Among 10 crystals of four elements, we look for an effective hole mass of 0.59 mₑ, within 0.06 mₑ. The effective hole mass of each candidate is calculated in turn, with PBE in Quantum ESPRESSO 7.5.

The following table gives the band gap for each candidate, as obtained in earlier calculations.

| candidate | structure | band gap (eV) |
|---|---|---|
| ScAlBr2Cl4 | P-1 | 2.1 |
| YSc4B2N7 | Cm | 0.8 |
| LiAgI2O6 | P3 | 2.1 |
| Cd5TeSe2S2 | I-4m2 | 0.4 |
| AlInN2O8 | C2 | 3.2 |
| Hf2GeSnO8 | Immm | 1.9 |
| InHgAsS3 | Cc | 0.9 |
| Sc2InBN4 | P2/m | 0.4 |
| ZrAl2PbO6 | R32 | 2.2 |
| Al2Ga4As3P3 | P3m1 | 0.8 |

Earlier results for crystals of four elements suggest a trend: a larger band gap usually comes with a larger effective hole mass. The choice of candidates follows this trend. Our first calculation is for ScAlBr2Cl4, with a result of 1.14 mₑ. Since we are above the target, we move to a smaller band gap. The candidate is Hf2GeSnO8 (1.9 eV), and it gives 1.73 mₑ. With Hf2GeSnO8, the result moved away from the target although the band gap pointed the other way. We take this into account and go on. To bring the result down, we pick a crystal with a smaller band gap, namely Al2Ga4As3P3 at 0.8 eV. The calculation gives 0.20 mₑ. Fitting a straight line through the last two points, we aim for a band gap of about 1.1 eV. That leads us to InHgAsS3 (0.9 eV), which gives 0.59 mₑ. This crystal is the one we were looking for, since its result lies within the tolerance of the target.